**A search of crystals of space group P3m1 that contain nitrogen for a specified elastic constant C44**

The task was to identify which of 10 crystals of space group P3m1 that contain nitrogen has an elastic constant C44 of 48 GPa within 6 GPa. The elastic constant C44 was computed successively for individual candidates with PET-MAD-S 1.6 in UPET.

Earlier calculations provide the formation energy for all candidates, as summarised below.

```
candidate	formation energy (eV/atom)
In3P2N	-0.1360
HfTiNbN3	-1.6949
HfTiVN3	-1.7028
Zr2HfCN2	-1.7197
TaNb2VN4	-1.3371
In3SbAsN	0.0273
YAl2InN4	-1.0935
GaInN2	-0.3203
AlIn2As2N	-0.3166
HfTiTaN3	-1.6480
```

Earlier results for crystals of space group P3m1 that contain nitrogen show that those with a higher formation energy mostly have a lower elastic constant C44. This trend was used to guide the choice among the candidates. The first candidate, Zr2HfCN2, gives an elastic constant C44 of 171 GPa. Since the result is too high, GaInN2, whose formation energy is higher at −0.3203 eV/atom, was calculated next, giving 63 GPa. Linear estimation from the two most recent results points to a formation energy of about −0.1259 eV/atom. Among the remaining crystals, In3P2N, with −0.1360 eV/atom, is closest and gave 29 GPa. Fitting a straight line to the last two points, the target corresponds to a formation energy near −0.2390 eV/atom. AlIn2As2N, at −0.3166 eV/atom, is the nearest candidate left and yields 29 GPa. The search concluded without a match. On the basis of the results obtained and the rule that guided the selection, the desired crystal should have a formation energy between −0.3203 eV/atom and −0.3166 eV/atom, but none of the untried candidates falls within this interval. The closest result was that of GaInN2, at 63 GPa.